**Finding the biaxial strain in the (0001) plane that gives Na3Sb (P6_3/mmc) the wanted band gap**

The aim is to find the biaxial strain in the (0001) plane at which Na3Sb (P6_3/mmc) reaches a band gap of 1.522 eV, to within 0.008 eV. We use PBE0@PBE calculations, run in GPAW. We took structures that had already been relaxed with r2SCAN. The settings we can compute are limited to -2, -1, 0, +1 and +2 %.

At 0 %, the first run gives 1.600 eV. We are above the target but do not yet know which way to go, so we also run at -1 %. That gives 1.638 eV. The linear estimate from the last two runs is about +2.1 %. The nearest setting we can use is +2 %, and it gives 1.521 eV. This is close enough to the target of 1.522 eV, and the search ends after three runs.